The question is which pressure brings the lattice parameter c of SiGeC (Ima2) to 11.9071 Å, within 0.0080 Å. Runs with PET-OMAD-S in UPET are used to find it. The calculations are available only at the following settings: 0, 3, 6 and 9 GPa.

Starting at 0 GPa, the calculation returns 12.0729 Å. The value obtained so far was too high. It is known that pressure usually shortens the lattice parameters. The next run therefore used 3 GPa, on the side this points to. It gave 12.0100 Å. A straight line through the last two runs reaches the target at about 7.9 GPa. The nearest available setting is 9 GPa, which gives 11.9113 Å. The result meets the target of 11.9071 Å within the tolerance. No further run is needed, and the search ends after three runs.